Target: a lattice parameter a of 3.6221 Å for CaIrS2O (Cmcm), within 0.0030 Å. The setting varied is pressure, and the lattice parameter a is calculated with PBE using CP2K 2026.2. Only the following settings can be checked: 0, 2.5, 5, 7.5 and 10 GPa.

The first run, at 7.5 GPa, gives 3.5803 Å.

At this stage the value is too low. Given that pressure usually shortens the lattice parameters, 2.5 GPa is the setting to try. It returns 3.6069 Å.

On a linear estimate the target lies at about −0.4 GPa. Running at the nearest available setting, 0 GPa, yields 3.6237 Å.

This lies within tolerance of the target of 3.6221 Å, and the search ends after three runs.